### Among crystals of space group P4_2/mnm: finding a crystal with a given volume per atom

Among 10 crystals of space group P4_2/mnm, we looked for one with a volume per atom of 7.92 Å³, within 0.20 Å³. The volume per atom was calculated with PBE in SIESTA, candidate by candidate.

The mean atomic mass did not need calculating. It was known for all candidates, as follows.

| candidate | mean atomic mass (u) |
|---|---|
| SiO2 | 20 |
| MnF2 | 31 |
| HfO2 | 70 |
| FeF2 | 31 |
| SeO2 | 37 |
| PdF2 | 48 |
| ZnO | 41 |
| Be | 9 |
| WO2 | 72 |
| ZnSe | 72 |

For crystals of space group P4_2/mnm, earlier data linked mean atomic mass and volume per atom. A higher mean atomic mass mostly came with a larger volume per atom. That guided which candidate we tried.

A first calculation on PdF2 gave a volume per atom of 14.04 Å³. Above the target. A crystal with a lower mean atomic mass was needed. We took Be (9 u), which gave 7.91 Å³. This was the one. It met the target of 7.92 Å³, and the search ended after two runs.